Finding the pressure that sets the lattice parameter a of GaInN2 (P6_3mc)

This search finds the pressure for which the lattice parameter a of GaInN2 (P6_3mc) equals 3.338 Å within 0.003 Å. Calculations: PBE, VASP. Calculations exist for 0, 2, 4, 6 and 8 GPa and for no other settings.

We start at 6 GPa. The result is 3.294 Å. The current value is too low, and pressure usually shortens the lattice parameters. We therefore try 4 GPa and get 3.308 Å. A linear estimate from the last two runs points to about −0.3 GPa. We run the nearest setting, 0 GPa, and get 3.340 Å. This is within the tolerance, so the search ends.